Task: which of 14 crystals with the Heusler structure has a Young's modulus of 183.8 GPa, within 7.0 GPa? We calculate the Young's modulus with PET-OMAD-S in UPET 0.3.1, one candidate at a time.

Earlier calculations give the mean nearest-neighbour distance of each candidate. The table lists them.

| candidate | mean nearest-neighbour distance (Å) |
|---|---|
| ZrZnIr2 | 2.7123 |
| AlRu2Mo | 2.6214 |
| TiTaRu2 | 2.6814 |
| YCu2Pb | 2.8823 |
| V2AlRe | 2.6034 |
| Ga2RhRu | 2.5850 |
| ZrCdAg2 | 2.8814 |
| Ga2IrRu | 2.5976 |
| TaCuRu2 | 2.6261 |
| Ga2CoRu | 2.5286 |
| Mg2AgRh | 2.7410 |
| HfAlCu2 | 2.6577 |
| LiGa2Ir | 2.6034 |
| LiZn2Ru | 2.5656 |

Which candidate comes next? For crystals with the Heusler structure, earlier results help. A larger mean nearest-neighbour distance there mostly means a lower Young's modulus.

We start with AlRu2Mo. Its Young's modulus comes out as 236.9 GPa.

The value is above the target. So the next crystal should have a larger mean nearest-neighbour distance. ZrZnIr2 has 2.7123 Å, and it gives 186.9 GPa.

So this crystal is the one we wanted. We stop.